### Finding a wanted mean nearest-neighbour distance among crystals of three elements

The question is which of 9 crystals of three elements has a mean nearest-neighbour distance of 2.5143 Å, within 0.0300 Å. I calculated the mean nearest-neighbour distance for one candidate at a time, with PET-OMat-S in UPET 0.3.1.

For all candidates, the mean atomic mass is known beforehand:

```json
[
  {"candidate": "K3NaAu8", "structure": "P3m1", "mean atomic mass (u)": 143.0},
  {"candidate": "Ta3Ru5W2", "structure": "P2/m", "mean atomic mass (u)": 141.6},
  {"candidate": "FeCoPt2", "structure": "R-3m", "mean atomic mass (u)": 126.2},
  {"candidate": "YGa3N4", "structure": "P3m1", "mean atomic mass (u)": 44.3},
  {"candidate": "Ni2BiAs", "structure": "P-6m2", "mean atomic mass (u)": 100.3},
  {"candidate": "GaAlN2", "structure": "Pmc2_1", "mean atomic mass (u)": 31.2},
  {"candidate": "La4NiO8", "structure": "Cmmm", "mean atomic mass (u)": 57.1},
  {"candidate": "MnCo3Ni", "structure": "R3m", "mean atomic mass (u)": 58.1},
  {"candidate": "TiNbN2", "structure": "P-3m1", "mean atomic mass (u)": 42.2}
]
```

Earlier results for crystals of three elements show that those with a higher mean atomic mass mostly have a larger mean nearest-neighbour distance. I used that to choose among the candidates.

K3NaAu8 came first. Its mean nearest-neighbour distance is 3.0133 Å.

The value is too high. Next came MnCo3Ni, with a lower mean atomic mass of 58.1 u. That gives 2.4690 Å.

That is too low. So the next candidate has a higher mean atomic mass: Ni2BiAs, at 100.3 u. It gives 2.4989 Å.

That matches the target of 2.5143 Å. The search ends with this crystal, after three runs.